## A search over strain along [0001] under uniaxial stress for a chosen band gap of Li2HfWO6 (R3)

The aim was to find the strain along [0001] under uniaxial stress at which the band gap of Li2HfWO6 (R3) reached 2.943 eV, within 0.007 eV. This was done with PBE calculations in SIESTA. The calculations were restricted to the settings 0, +1.2, +2.4 and +3.6 %, and no other values were accessible.

The first value obtained, at 0 %, was 2.991 eV. Since the first run was at the limit of the range and gave too high a value, every remaining candidate lay on one side of it. The following run used +2.4 % and returned 2.930 eV. With the target between the results at 0 % and +2.4 %, the next run was placed at +1.2 % and gave 2.963 eV. Although the target of 2.943 eV fell between the results for the neighbouring settings +1.2 % and +2.4 %, both missed it by more than the tolerance. The best of them was +2.4 %, which gave 2.930 eV. A linear estimate put the target at about +1.9 %.